**Which of the crystals that contain sulfur has the density we want?**

Which of 12 crystals that contain sulfur has a density of 7.0 g/cm³, within 0.2 g/cm³? Calculations with PBEsol in VASP 6.6.1, one candidate at a time, can find out. For every candidate, the mean atomic mass is known in advance, as follows.

| candidate | mean atomic mass (u) |
|---|---|
| MgZnCd2Te3S (P1) | 91.17 |
| TaNbTl2S5O (Pmmm) | 85.89 |
| HfP2S6 (Fdd2) | 48.09 |
| In2Ag2TeS3 (C2) | 83.64 |
| TaTl3S4 (I-43m) | 115.29 |
| Zn8SeS6O (F-43m) | 50.65 |
| Na6S2ClO8F (Fm-3m) | 21.36 |
| Zn3CdTeSeS2 (Cm) | 72.41 |
| LaLu3S4 (Pm-3m) | 99.01 |
| Mg3ZnS4 (P-6m2) | 33.32 |
| PdPtTeS (Pmm2) | 115.29 |
| CdCu2GeS4 (P1) | 55.05 |

Among crystals that contain sulfur, a higher mean atomic mass has mostly gone together with a higher density in earlier results, and that pattern guides the search.

The first candidate is Na6S2ClO8F, and its density comes out as 2.5 g/cm³. To bring the value up, a crystal with a higher mean atomic mass is chosen: MgZnCd2Te3S, at 91.17 u. It gives 5.1 g/cm³. Since the value is below the target, TaTl3S4 follows, its mean atomic mass of 115.29 u being higher. It returns 7.0 g/cm³. This crystal fits, and the search ends here.